# Selecting among films that contain phosphorus by ionisation energy

Among 16 films that contain phosphorus, the one with an ionisation energy of 2.9 eV, within 0.1 eV, was sought by calculating one candidate after another with HSE06 in VASP 6.6.1. The following table gathers the band gap of the candidates, taken from earlier calculations.

| candidate | crystal structure | film | band gap (eV) |
|---|---|---|---|
| AlInP2(110) | I-42d | 8.0 Å | 2.2 |
| Ba2CuP2O8(001) | C2/m | 19.8 Å | 3.6 |
| Al2Ga3SbP4(11-20) | R3m | 7.9 Å | 1.5 |
| Al2AsP(100) | Pmn2_1 | 7.9 Å | 2.5 |
| Ca2PN3(001) | Cmce | 16.8 Å | 3.5 |
| In4AsP3(11-20) | P3m1 | 10.5 Å | 1.9 |
| Al4Sb2AsP(010) | Cm | 8.3 Å | 1.6 |
| KZnP(11-20) | P6_3/mmc | 4.0 Å | 1.9 |
| InHgPSe(11-20) | R3m | 12.6 Å | 1.4 |
| Sr2ZnAsP(110) | Cmc2_1 | 12.2 Å | 1.3 |
| Ba4P2O(110) | Cmce | 16.2 Å | 1.5 |
| Al3Ga3Sb2As3P(010) | Cm | 18.4 Å | 1.3 |
| SrZn2P2(11-20) | P-3m1 | 6.1 Å | 1.5 |
| ZnP2(100) | Pna2_1 | 18.4 Å | 2.2 |
| Al4GaAsP4(010) | Cm | 3.9 Å | 2.9 |
| AlBPN(11-20) | P3m1 | 7.9 Å | 2.6 |

For films that contain phosphorus, previous results indicate that the ionisation energy is mostly higher when the band gap is larger, and the search made use of this. The search begins with Al4Sb2AsP(010), which gives an ionisation energy of 5.6 eV. The value is too high, which points to a crystal with a smaller band gap, and Sr2ZnAsP(110), whose band gap is 1.3 eV, yields 3.0 eV. This is the crystal the search was looking for, so no further candidates were examined.